Aim: find the strain along [0001] under uniaxial stress at which Mg2Zn3CdO6 (R3) has a band gap of 2.727 eV, within 0.004 eV. Method: HSE03, run in the unnamed code. The structures used here were relaxed in advance at the PBEsol level. Runs are possible only at -1.2, 0, +1.2 and +2.4 %.

First run at 0 %: the result is 2.710 eV. That is too low, and one run does not show which way to go. A second run at +2.4 % gives 2.639 eV.

The step took the value further off. On the other side, at -1.2 %, the result is 2.725 eV. This is close enough, and the search ends.